On locating a prescribed density among crystals that contain germanium

The aim is to identify, among 12 crystals that contain germanium, one with a density of 6.752 g/cm³ within 0.200 g/cm³. The candidates are calculated one after the other with MACE-MPA-0 in MACE 0.3.16.

The table below lists the known mean atomic mass of each candidate.

```
candidate	structure	mean atomic mass (u)
NbWGe4	C2/m	94.5
GeSn5N8	Pm	55.6
Ge3Sn	I-42d	84.1
NaAlGe	P4/nmm	40.9
V4GeSn3	Cm	79.1
Pt6SiGeSn	P-6	154.4
TiCo6Si3Ge3	P3m1	54.1
HfTi3Si6Ge2	P2	53.0
Nb3Ge	Pm-3n	87.8
MgGeSbAs	Ama2	73.4
SiGe7	C2/m	67.1
Si3Ge2Sn	Imm2	58.0
```

The selection makes use of the observation, from earlier results for crystals that contain germanium, that a higher mean atomic mass is mostly accompanied by a higher density.

1. The calculation is first performed for NbWGe4, yielding a density of 9.813 g/cm³.
2. The value is too high. The next candidate is therefore SiGe7, whose mean atomic mass is lower, at 67.1 u, and for which 4.860 g/cm³ is obtained.
3. A linear estimate from the last two results puts the target at a mean atomic mass of about 77.6 u. The closest remaining candidate is V4GeSn3 (79.1 u), for which 6.748 g/cm³ is obtained.

The result lies within the tolerance of the target, so this is the crystal that was looked for, and the search is concluded after three runs.